**Finding the shear strain between [010] and [001] that gives BaSrTi2O6 (Amm2) the wanted band gap**

Using PBEsol in Quantum ESPRESSO, we look for the shear strain between [010] and [001] at which BaSrTi2O6 (Amm2) reaches a band gap of 2.031 eV, allowing 0.010 eV either way. Before these calculations, all structures were relaxed with PBE. The available settings are 0, +1.2, +2.4 and +3.6 %, and no others can be run.

We start at 0 % and get 2.149 eV.
The first run already used the setting at one end of the range, and the result came out too high. That leaves only the settings on one side, so the next run uses +1.2 %, which gives 2.105 eV.
From a straight line through the last two points, the target should be at roughly +3.2 %. At +3.6 %, the nearest setting, we get 1.921 eV.
A linear estimate from the last two runs gives about +2.2 %. The nearest setting we can use is +2.4 %, and it gives 2.028 eV.
That lands within the tolerance, so we are done after four runs.